The question addressed is which of 13 crystals of space group P4/mbm reaches an elastic constant C11 of 389.48 GPa, within 10.00 GPa. The elastic constant C11 is obtained candidate by candidate from PBEsol calculations in VASP 6.6.1.

The formation energy of each candidate is known from earlier calculations and is listed below.

```
candidate	formation energy (eV/atom)
LaB2C2	-0.48
Ti2IrSi2	-0.97
LiTaO3	-2.70
SrZrO3	-3.40
NaTaO3	-2.72
TiNb2Si2	-0.83
YB2C2	-0.50
Ga2Mo3	0.04
ScB2C2	-0.42
Ti2RuSi2	-0.84
SrTiO3	-3.28
Ti2TaSi2	-0.82
Ti2WSi2	-0.74
```

Among crystals of space group P4/mbm, a higher formation energy has in earlier results mostly gone with a higher elastic constant C11, and the selection is guided accordingly. For Ti2TaSi2, the first candidate, the elastic constant C11 comes out as 375.21 GPa. Since the result is too low, the search moves to a higher formation energy. The candidate Ti2WSi2, whose formation energy is -0.74 eV/atom, gives 386.86 GPa. Accordingly, this is the crystal sought, and the search is concluded.